Calculations with LDA, performed in the unnamed plane-wave code, are used to determine the isotropic strain at which PbSe (rock salt) attains a volume per atom of 28.50 Å³, to within 0.20 Å³. The set of settings at which calculations were possible is limited to -2, -0.5, 0, +0.5, +1, +1.5, +2, +2.5 and +3 %.

The starting point is 0 %, for which the calculation returns 27.55 Å³. At this stage the result is too low. It is known that a stretched lattice has more volume per atom, and the search therefore moves to +0.5 %. This setting gives 27.97 Å³.

Drawing a straight line through the two most recent results suggests about +1.13 %. The run is therefore made at +1 %, the nearest available setting, and yields 28.39 Å³. With this result inside the tolerance, the search is complete after three runs.